Which of 9 crystals that contain platinum has a Young's modulus of 217.0 GPa, within 6.0 GPa? To answer this, the Young's modulus is calculated candidate by candidate at the LDA level using Quantum ESPRESSO 7.5.

The formation energy of each candidate, known from earlier calculations, is listed below.

| candidate | structure | formation energy (eV/atom) |
|---|---|---|
| PtRhSi | half-Heusler | -0.8330 |
| Sc3Au2Pt | P-3m1 | -0.9800 |
| PtIrSi | half-Heusler | -0.6956 |
| Ti2PtW | P4/mmm | -0.5765 |
| ScPt | CsCl type | -1.2340 |
| PtWMo2 | P4/mmm | -0.0966 |
| ZrPtGe | half-Heusler | -1.0504 |
| HfPtGe | half-Heusler | -1.0201 |
| Ta2PtW | P4/mmm | -0.2868 |

Among crystals that contain platinum, previous calculations show that a higher formation energy generally accompanies a higher Young's modulus. The selection is informed by this correlation.

The initial calculation, for PtWMo2, returns a Young's modulus of 354.2 GPa. As this exceeds the target, a crystal with a lower formation energy is chosen next: PtRhSi, with -0.8330 eV/atom, which gives 239.9 GPa. A linear estimate from the last two results suggests that the target corresponds to a formation energy near -0.9805 eV/atom. The nearest remaining candidate is Sc3Au2Pt, with -0.9800 eV/atom, which yields 112.4 GPa. The search concludes without identifying a suitable crystal. The data gathered so far, together with the search criterion, place the required formation energy in the range -0.9800 eV/atom to -0.8330 eV/atom, yet no candidate still awaiting calculation lies in this range. The nearest value, 239.9 GPa, belongs to PtRhSi.